Finding the biaxial strain in the (001) plane that gives Ti3MoSi3Ge (Pmm2) a chosen volume per atom

The volume per atom of Ti3MoSi3Ge (Pmm2) should come to 14.9 Å³, within 0.1 Å³. The question is which biaxial strain in the (001) plane achieves this. Runs with PBEsol in VASP are used to find out. Settings are fixed in advance. They are -2.4, -1.2, 0, +1.2 and +2.4 %, and runs are possible at these only.

At 0 %, the first calculation gives 14.5 Å³. So far the result is too low. Since stretching a crystal usually gives it more volume, the search moves to +1.2 %. That run gives 14.7 Å³. The last two runs suggest, on a straight line, a setting of about +2.4 %. The nearest available one is +2.4 %. At +2.4 %, the value is 14.9 Å³. That is close enough to 14.9 Å³. No further runs are needed.